## The mean nearest-neighbour distance of crystals of space group R-3: a screening study

The task is to find, among 13 crystals of space group R-3, one with a mean nearest-neighbour distance of 2.0567 Å, within 0.0400 Å. Candidates are calculated one after another with LDA in CP2K 2026.2. The mean atomic mass of each candidate is already known and is listed below.

| candidate | mean atomic mass (u) |
|---|---|
| CaCdC2O6 | 27.3 |
| NaY2FeO6 | 35.3 |
| CaGeO3 | 32.1 |
| CaSnO3 | 41.4 |
| BiI3 | 147.4 |
| Ge | 72.6 |
| ScAlO3 | 24.0 |
| C | 12.0 |
| NaSc2FeO6 | 26.5 |
| CaPbO3 | 59.1 |
| La2ZnNiO6 | 49.8 |
| MgGeSe3 | 66.8 |
| La2AlBiO6 | 61.0 |

Earlier results for crystals of space group R-3 show that those with a higher mean atomic mass mostly have a larger mean nearest-neighbour distance, and we use this to guide the choice. Starting with NaSc2FeO6, we obtain 1.9119 Å. This is too low, so we move to a crystal with a higher mean atomic mass: CaSnO3, with 41.4 u. It gives 2.0796 Å. The result is within the tolerance, so this is the crystal we were looking for.